I want the share of W replaced by Ta at which W (bcc) has a lattice parameter a of 3.25 Å, to within 0.01 Å. The runs are PBEsol calculations in GPAW 26.7.0. Runs are possible at 0, 25, 50, 75 and 100 % only, so I have to work with those points.

At 25 % the first run gives 3.18 Å. This falls short of the target. I do not yet know the direction, so the second run is at 0 %. Result: 3.15 Å. A straight line through the last two runs reaches the target at about 83 %. The nearest available setting is 75 %, which gives 3.25 Å. The result matches the target of 3.25 Å closely enough, so I end the search.